### Which pressure gives CoNiRuSi6 (I4mm) the required density

We search for the pressure that brings the density of CoNiRuSi6 (I4mm) to 5.375 g/cm³ within 0.010 g/cm³, using PET-OMat-S in UPET. The setup permits calculations at 0, 1.5, 3, 4.5 and 6 GPa and at no other settings.

The search begins at 0 GPa, which gives 5.182 g/cm³. The current result is too low, and pressure raises the density. The search therefore tries 3 GPa next and obtains 5.284 g/cm³. The linear estimate from the last two runs puts the target near 5.7 GPa. We run the closest setting, 6 GPa, and get 5.375 g/cm³. This lies within the tolerance around the target of 5.375 g/cm³, so the search stops after three runs.